**Finding the share of In replaced by Pb that gives In2AsP (P-4m2) a specified lattice parameter a**

For In2AsP (P-4m2), the share of In replaced by Pb is sought at which the lattice parameter a equals 4.2063 Å within a tolerance of 0.0050 Å. The calculations are done with LDA in GPAW 26.7.0. The settings for which runs can be made are limited to 0, 6.25, 12.5 and 25 %. Values between or beyond these cannot be calculated.

At 0 %, the first calculation yields 4.1851 Å. The first run, at the extreme setting, gave a value that was too low, which leaves only one direction open. The run at 12.5 % comes next and yields 4.2266 Å.

A straight line through the last two runs reaches the target at about 6.4 %. The nearest available setting is 6.25 %, which gives 4.2084 Å. The target is thus met within the tolerance, and the search concludes after three runs.

The table below summarises every run described so far, arranged in the order of execution.

| share replaced (%) | a (Å) |
|---|---|
| 0 | 4.1851 |
| 12.5 | 4.2266 |
| 6.25 | 4.2084 |